Looking for the right band gap among crystals that contain germanium

The question is which of 11 crystals that contain germanium reaches a band gap of 0.856 eV, give or take 0.030 eV. Each candidate gets its own PBE calculation in SIESTA 5.4.2.

For each candidate, the mean nearest-neighbour distance is already known from earlier calculations, as shown in the table.

| candidate | mean nearest-neighbour distance (Å) |
|---|---|
| ZrSiGe (F222) | 2.716 |
| Mg3SiGe2N6 (P31m) | 1.846 |
| Ru4Ge3Pb (R3) | 2.538 |
| GeSn3O8 (P2) | 2.007 |
| SiGeSn2O8 (I-4) | 1.818 |
| Pt5IrSiGe2 (Pm) | 2.478 |
| SrGaGeH (P3m1) | 2.151 |
| TiNiGe (P4/nmm) | 2.513 |
| LaMg2Ge2 (P-3m1) | 2.839 |
| SiGe2SnO8 (P2) | 1.874 |
| Sc2GeTe3Se (Imm2) | 2.835 |

So to pick the next candidate, we lean on what earlier results show for crystals that contain germanium: those with a larger mean nearest-neighbour distance mostly have a smaller band gap. Starting with Pt5IrSiGe2, the result is 0.000 eV. Since the result is below the target, we pick SiGeSn2O8 with its smaller mean nearest-neighbour distance of 1.818 Å. That gives 0.862 eV. That's within the tolerance of the target, so we have found our crystal.